For Sr2HfSnO6 (P4/mmm), the pressure is sought at which the minimum direct gap comes to 3.70 eV (within 0.05 eV). Calculations with PBE in VASP 6.6.1 were used for this. Only a fixed set of settings can be used for the runs, namely 0, 4, 8 and 16 GPa.

Starting at 0 GPa, the result is 2.80 eV.

The first run was made at an extreme of the available settings, and its result was too low. Only settings on one side therefore remain, so 4 GPa was tried next. This gave 3.06 eV.

From a straight line through the two most recent results, the target should be met near 13.8 GPa. The run was made at 16 GPa, the nearest possible setting, giving 3.72 eV.

The target of 3.70 eV is thus met within tolerance, and the search stops here.

All runs described above are listed below in the order in which they were carried out.

| pressure (GPa) | minimum direct gap (eV) |
|---|---|
| 0 | 2.80 |
| 4 | 3.06 |
| 16 | 3.72 |